# Selection among crystals of space group C2 by formation energy

The task is to find which of 14 crystals of space group C2 has a formation energy of -1.192 eV/atom, within 0.060 eV/atom. The formation energy is calculated for one candidate at a time with PBEsol in Quantum ESPRESSO 7.5. The table below lists the volume per atom of each candidate, taken from earlier calculations.

| candidate | volume per atom (Å³) |
|---|---|
| Al2GaIn5Se8 | 25.342 |
| Ti7CrCN3 | 12.135 |
| Pb2CO6 | 11.649 |
| MgZn3Ge4O12 | 11.108 |
| Hf3Si3N8 | 11.590 |
| Sc2GeTe2Se2 | 25.514 |
| In3Cu5O4 | 15.748 |
| Sc2BiSbS4 | 23.428 |
| HfTi5C2N2 | 11.759 |
| AlIn4SbAs2P2 | 26.861 |
| Ti2SiO6 | 17.587 |
| Al2GaIn2As5 | 24.778 |
| Al2Ga4SbAs4P | 23.212 |
| YSc2AlN4 | 11.346 |

Earlier results for crystals of space group C2 show that those with a larger volume per atom mostly have a higher formation energy. This guides the choice of candidates.

Hf3Si3N8 is calculated first. Its formation energy is -1.337 eV/atom. The result is too low. The next candidate therefore has a larger volume per atom: Ti7CrCN3, at 12.135 Å³, which gives -1.159 eV/atom. This meets the target within the tolerance, and the crystal sought is thus identified.